### Search for the pressure that gives CaS (rock salt) a target bulk modulus

The question is at which pressure the bulk modulus of CaS (rock salt) reaches 57 GPa, within 1 GPa. Calculations with PBE in Quantum ESPRESSO answer it. Calculations can be performed at 0, 1, 2, 3 and 4 GPa and at no other setting.

At 2 GPa, the first run gives 65 GPa. This is above the target. A second point is needed to see the trend. It is taken at 4 GPa and gives 73 GPa.

A straight line through the last two runs reaches the target at about 0.0 GPa. The nearest available setting is 0 GPa. It gives 57 GPa. This matches the target of 57 GPa closely enough. The search ends.

Every run described above appears in the next table. The order matches the order of the calculations.

```
pressure (GPa)	bulk modulus (GPa)
2	65
4	73
0	57
```